**Search among crystals that contain tin for a specified Debye temperature**

Among 15 crystals that contain tin, the one with a Debye temperature of 312.80 K, within 20.00 K, was sought. The Debye temperature was calculated for one candidate at a time at the PET-MAD-S 1.6 level with UPET. Values of the mean atomic mass, available for all candidates beforehand, are collected below.

| candidate | structure | mean atomic mass (u) |
|---|---|---|
| InAuPd2Sn | P3m1 | 128.7 |
| GeSnTeS | Cm | 87.8 |
| AgPdSnSb | P3m1 | 113.7 |
| NaCuSnN2 | P-4m2 | 46.7 |
| SiGe3Sn2 | Imm2 | 80.6 |
| InAg7Au2Sn2 | Amm2 | 125.1 |
| Sr4Al3InSn4 | P3m1 | 85.1 |
| SiSnC | P3m1 | 52.9 |
| Si4Ge5Sn3 | P3m1 | 69.3 |
| CaSn3Se4 | Pm-3m | 89.0 |
| HfSnS4 | Imma | 70.9 |
| Si5SnC6 | Pm | 27.6 |
| SiGeSn2 | R3m | 84.5 |
| Ge3Sn3N8 | R-3m | 49.0 |
| Cs2SnBr3Cl3 | R3m | 81.2 |

For crystals that contain tin, earlier results indicate that the Debye temperature is mostly lower when the mean atomic mass is higher. This relation was applied in selecting the candidates.

The calculation for Sr4Al3InSn4, chosen as the first candidate, yielded 247.81 K.

The result lay below the target. Accordingly, a candidate with a lower mean atomic mass was selected, namely SiGe3Sn2 (80.6 u), which gave 280.72 K.

The value being below the target, the next candidate was Si4Ge5Sn3, which has a lower mean atomic mass (69.3 u). It gave 313.84 K.

Since this result lies within the tolerance, the search was concluded with this crystal.